# Solution: choosing the share of Y replaced by In that gives Y3AlO6 (R3) its wanted density

Using SevenNet-0 in SevenNet, runs at several settings of share of Y replaced by In are made until the density of Y3AlO6 (R3) lies within 0.080 g/cm³ of 5.907 g/cm³. Only the following settings are available: 0, 33.3, 66.7 and 100 %.

Starting at 100 %, the result is 6.462 g/cm³. Result of the first run: too high, at an extreme setting. That leaves the settings on one side only. Next: 66.7 %, which gives 5.875 g/cm³. The search therefore ends here, after two runs, with a result close enough to 5.907 g/cm³.